Which of 11 crystals that contain cadmium comes to a density of 3.1 g/cm³, within 0.1 g/cm³, was determined through successive PBEsol+D3 calculations in SIESTA, one candidate per run.

Each candidate's mean atomic mass, which is known in advance, appears in the following table.

```
candidate	mean atomic mass (u)
MgZn2CdO4 (Ima2)	41.43
Cd5Te4Se (I-4)	115.14
Cd2SeS (P3m1)	83.96
CdS (wurtzite)	72.23
Mg5CdS6 (P31m)	35.52
MgZn2CdO4 (Pm)	41.43
Mg2CdS3 (Cmc2_1)	42.87
KCdF3 (cubic perovskite)	41.70
MgCdS2 (R3m)	50.21
Cd2TeSe (Pmn2_1)	107.85
ZnCd3O4 (P-43m)	58.33
```

In earlier results for crystals that contain cadmium, the mean atomic mass and the density mostly rise together, and this relation guided which candidate came next. A calculation for Cd5Te4Se, the first candidate, yields 6.0 g/cm³. Too high a value calls for a lower mean atomic mass, so MgCdS2, with 50.21 u, follows and gives 3.6 g/cm³. From the last two results, a linear estimate points to a mean atomic mass of about 36.68 u. Among the crystals not yet calculated, Mg5CdS6 lies nearest, at 35.52 u, and gives 2.6 g/cm³. Drawing a straight line through the last two points suggests a mean atomic mass of roughly 42.87 u, and Mg2CdS3, at 42.87 u, is the closest candidate left. Its value is 3.1 g/cm³. Its result meets the target of 3.1 g/cm³ within the tolerance, which identifies it as the crystal sought.